At what share of Ba replaced by Pb does the band gap of BaZnO2 (P3_121) reach 2.00 eV, within 0.08 eV? We answer this with calculations using PBEsol in SIESTA. Only the following settings are available for runs: 0, 33.3, 66.7 and 100 %.

At 66.7 %, the starting point, the result is 2.16 eV.

We are above the target and do not yet know in which direction the value falls, so a second run is made at 100 %. It yields 1.77 eV.

No setting meets the target of 2.00 eV. Its value lies between the results for the neighbouring settings 66.7 % and 100 %, but both miss the tolerance. The nearer one is 66.7 %, which gives 2.16 eV. Interpolating linearly between them, the target would be reached at about 80 %.